Search among crystals of space group R3 that contain oxygen for a given minimum direct gap

Which of 10 crystals of space group R3 that contain oxygen has a minimum direct gap of 4.99 eV, within 0.10 eV? This was determined by calculating the minimum direct gap of one candidate at a time in GPAW 26.7.0 with WC. The structures used were not relaxed with the present method but had been relaxed earlier with PBEsol. The following table lists the mean atomic mass of the candidates, which is known beforehand.

| candidate | mean atomic mass (u) |
|---|---|
| Zn2GeSnO6 | 42 |
| Li7TaO6 | 23 |
| LuAlGa2O6 | 44 |
| LiTa2AuO6 | 66 |
| HfZn2SnO6 | 52 |
| LuAl3O6 | 35 |
| LiTa2CuO6 | 53 |
| Al3GaO6 | 25 |
| SiGeSn2O6 | 43 |
| LiTa2AgO6 | 57 |

Among crystals of space group R3 that contain oxygen, minimum direct gap mostly falls as mean atomic mass rises according to earlier results. This trend was used to pick the next candidate.

The search begins with LiTa2AuO6. Its minimum direct gap comes out as 1.66 eV. Too low a value is obtained, so the search moves to a lower mean atomic mass. LuAl3O6, at 35 u, gives 5.06 eV. The result lies within tolerance, so this is the crystal being searched for.